The goal here is to find, among 11 crystals of space group Pmm2, a crystal with a density of 9.79 g/cm³, within 0.20 g/cm³. Each candidate is calculated separately with EAM in LAMMPS 22 Jul 2025.

For every candidate, the mean atomic mass is already known. It is given in the following table.

```
candidate    mean atomic mass (u)
WMo                         139.9
FeCo2Ni                      58.1
Au3Pd                       174.3
Fe2Co2Ni3Pd                  64.0
CoCu                         61.2
FeCo2Ni4Au                   75.7
CoCu2Ag                      73.5
Fe3Pd5                       87.5
CoNiCuPd                     71.9
Cu2AgPt                     107.5
CoCu3                        62.4
```

Earlier results for crystals of space group Pmm2 show that those with a higher mean atomic mass mostly have a higher density. We use this to guide the choice of the next candidate. First, we calculate Fe3Pd5. The result is 10.66 g/cm³. Too high. The next choice is FeCo2Ni4Au, with a lower mean atomic mass of 75.7 u, and it yields 10.68 g/cm³. For FeCo2Ni4Au, the value moved away from the target, contrary to the rule of thumb. This shows that the mean atomic mass does not decide everything, and we continue. Since the result is above the target, we look for a lower mean atomic mass. Fe2Co2Ni3Pd, at 64.0 u, gives 9.05 g/cm³. The linear estimate from the last two results is a mean atomic mass of about 69.3 u. The closest remaining candidate is CoNiCuPd, with 71.9 u, and it yields 9.67 g/cm³. With a result this close to 9.79 g/cm³, this crystal is the answer, found after four runs.